## Among crystals that contain aluminium, a crystal with the wanted effective hole mass

This search covers 9 crystals that contain aluminium and looks for an effective hole mass of 0.215 mₑ within 0.030 mₑ, using PBE+D3(BJ) as implemented in ABINIT for one candidate after another.

Before starting, it helps to have the minimum direct gap of each candidate at hand. These values come from earlier calculations:

| candidate | minimum direct gap (eV) |
|---|---|
| Al4Se3S (P3m1) | 2.21 |
| MgAl2SiO6 (P-3m1) | 1.46 |
| AlGaSbP (Pmm2) | 0.42 |
| Al4TeSe2S (P3m1) | 1.23 |
| Al3Ga5Te8 (P3m1) | 0.85 |
| Al3Ga5Se8 (P3m1) | 1.22 |
| AlInS3 (Cm) | 1.93 |
| Al3Ga5S8 (P3m1) | 1.97 |
| MgAl2S4 (R-3m) | 2.18 |

Earlier results for crystals that contain aluminium show that those with a larger minimum direct gap mostly have a larger effective hole mass. We use this to guide the choice among the candidates.

First up is MgAl2S4, with a result of 0.928 mₑ. To bring the value down we choose a smaller minimum direct gap: Al3Ga5Te8 has 0.85 eV and gives 0.215 mₑ. That meets the target of 0.215 mₑ within the tolerance, and the search stops here.